Calculations with PBE0 in VASP, made for one candidate at a time, are used to identify which of 15 crystals that contain oxygen has a band gap of 4.59 eV, within 0.20 eV. The geometries come from an earlier relaxation with HSE06.

Each candidate's mean atomic mass, known beforehand, is given in the following table.

| candidate | structure | mean atomic mass (u) |
|---|---|---|
| Ag2MoO4 | spinel | 53.7 |
| SiO2 | rutile | 20.0 |
| Mg2TiGeO6 | C2/m | 26.5 |
| LaY2Al3O9 | Cm | 36.1 |
| Na4InBH8Cl2O8 | P-4m2 | 17.7 |
| SiGeO4 | I-4 | 27.5 |
| Ba2TaBiO6 | C2/m | 76.1 |
| SiO2 | C2/m | 20.0 |
| GaCuO2 | R-3m | 41.3 |
| SnSiO4 | I-4 | 35.1 |
| ZnSnO3 | R3c | 46.4 |
| Ba2MgO3 | P-3m1 | 57.8 |
| MgZn2O3 | P-3m1 | 33.8 |
| SiO2 | I4_1/amd | 20.0 |
| SrSnO3 | I4/mcm | 50.9 |

Previous results show a trend within crystals that contain oxygen: a higher mean atomic mass mostly goes with a smaller band gap. The search uses this to choose.

First in line is GaCuO2. Its calculated band gap is 3.15 eV.

Because the last result is too low, SiGeO4 is chosen next for its lower mean atomic mass, 27.5 u. It yields 7.57 eV.

A linear estimate puts the target at a mean atomic mass of about 36.8 u. Of the remaining crystals, LaY2Al3O9 is nearest, at 36.1 u, and it yields 4.48 eV.

This crystal is therefore the one sought, and the search ends.